The task is to find, among 10 crystals of two elements, a crystal whose effective electron mass is 0.15 mₑ within 0.03 mₑ. The calculations use rev-vdW-DF2 in VASP 6.6.1. They are done one candidate at a time. The crystal structures were relaxed beforehand with r2SCAN. Previous calculations already give one property for each candidate. That property is the minimum direct gap. The table shows it.

| candidate | structure | minimum direct gap (eV) |
|---|---|---|
| SnO2 | P6_222 | 2.001 |
| SiO2 | P6_222 | 5.717 |
| CO2 | P6_222 | 6.455 |
| GeO2 | P6_222 | 3.405 |
| HfO2 | Pca2_1 | 4.609 |
| PbS | rock salt | 0.401 |
| AcBr3 | P6_3/m | 4.053 |
| AcI3 | P6_3/m | 2.846 |
| AcCl3 | P6_3/m | 5.057 |
| PbCl2 | Pnma | 3.910 |

Earlier results on crystals of two elements help here. Where the minimum direct gap is larger, the effective electron mass is mostly larger. The next candidate is chosen on this basis.

1. First candidate: HfO2, with an effective electron mass of 1.82 mₑ.
2. Above the target, so we move to a smaller minimum direct gap. PbS (0.401 eV) yields 0.15 mₑ.

This crystal is the one sought. The search took two runs.